I wanted to know at which biaxial strain in the (001) plane the mean nearest-neighbour distance of K2AuAs (Cmcm) would come to 2.950 Å, within 0.004 Å. This was worked out with PBE calculations in SIESTA 5.4.2. The only settings at which runs could be carried out were -2, -1, 0, +1 and +2 %.

A first run was made at 0 %. It gave 2.972 Å. At this point the value was too high. From physics, stretching a crystal usually moves its atoms apart. Following this, -2 % was run next and gave 2.932 Å. The last two runs, joined by a straight line, pointed to about -1.1 %. Since the nearest available setting was -1 %, the run was made there. It gave 2.952 Å. The result was within the tolerance, and the search ended here after three runs.